### Search among crystals of space group Pc that contain oxygen by minimum direct gap

Which of 11 crystals of space group Pc that contain oxygen has a minimum direct gap of 1.1 eV, within 0.1 eV, is determined by calculating the minimum direct gap for one candidate at a time with PBEsol in VASP. The table below lists the volume per atom of each candidate, taken from earlier calculations.

```
candidate  volume per atom (Å³)
Li2BeSiO4                 8.856
ScTaO4                   10.751
Li2AlGaO4                10.454
HfGeO4                   10.350
ZrSnO4                   11.777
AlGaAg2O4                12.976
ZrGeO4                   10.539
Ga3InO6                  10.120
TaAlO4                    9.734
Al3InO6                   9.204
Sc3InO6                  11.492
```

A trend is known from earlier results for crystals of space group Pc that contain oxygen: a larger volume per atom mostly goes with a smaller minimum direct gap. It is applied here to guide the choice. The search starts with Li2AlGaO4, which gives 4.0 eV. As the last value lies above the target, AlGaAg2O4, with a larger volume per atom of 12.976 Å³, follows. It yields 0.6 eV. A smaller volume per atom is sought because the last value is too low. The candidate ZrSnO4 (11.777 Å³) is taken and gives 3.1 eV. From the results so far and the rule guiding the search, a volume per atom between 11.777 Å³ and 12.976 Å³ is indicated for the wanted crystal. No untried candidate falls in this range, and the search is ended after three runs. The closest result was obtained for AlGaAg2O4, with 0.6 eV.